### Search among crystals that contain oxygen for a set cohesive energy

There are 10 crystals that contain oxygen. We need one with a cohesive energy of 3.92 eV/atom within 0.10 eV/atom. Each candidate is run separately with r2SCAN in the unnamed plane-wave code.

The table lists the known mean atomic mass of each candidate.

```
candidate     structure  mean atomic mass (u)
InGaZnO4            R3m                  44.8
ZrSiO            P4/nmm                  45.1
Ta2O5              Cmmm                  63.1
HfSiO4         I4_1/amd                  45.1
Li2O       antifluorite                  10.0
Ta2O5              Pmmn                  63.1
NiO2               R-3m                  30.2
MgO2H2            P-3m1                  11.7
BaScO2F          P4/mmm                  46.7
HfO2               Pbca                  70.2
```

In earlier results for crystals that contain oxygen, mean atomic mass and cohesive energy mostly rise together. A higher mean atomic mass points to a higher cohesive energy. The next candidate is picked on that basis. ZrSiO is calculated first and gives 6.34 eV/atom. The result is above target. We move to a lower mean atomic mass and pick MgO2H2 (11.7 u). Result: 4.28 eV/atom. Too high. Next is a crystal with a lower mean atomic mass: Li2O, at 10.0 u. It gives 3.98 eV/atom. The target was 3.92 eV/atom. This crystal meets it, so the search stops.